**Finding the share of In replaced by Ga at which InAs (zinc blende) reaches a target density**

Here is how I found the share of In replaced by Ga at which InAs (zinc blende) has a density of 5.479 g/cm³, to within 0.010 g/cm³. All runs were done with revPBE+D3(BJ) in CP2K. The settings open to us are 0, 25, 50, 75 and 100 %, and no other values can be run.

The first setting was 75 %, with a result of 5.408 g/cm³. The value was too low. A single run says nothing about the direction, so the second run went to 50 %, where the result was 5.474 g/cm³. Since this lies within the tolerance, the search was complete after two runs.